## Finding the biaxial strain in its plane that gives WSeS (single layer) the wanted minimum direct gap

At which biaxial strain in its plane does the minimum direct gap of WSeS (single layer) reach 1.59 eV, within 0.03 eV? To answer this I ran calculations with PBEsol in VASP. Please keep in mind that the runs are restricted to -2, -1, 0, +1 and +2 %.

The first run, at 0 %, gave 1.83 eV. The result is too high, but a single run cannot indicate the direction. A second run at +1 % gave 1.70 eV. A linear estimate based on the last two runs gives about +1.8 %, so I took the nearest available setting, +2 %. It gave 1.57 eV. With this result the target is met within the tolerance, after three runs.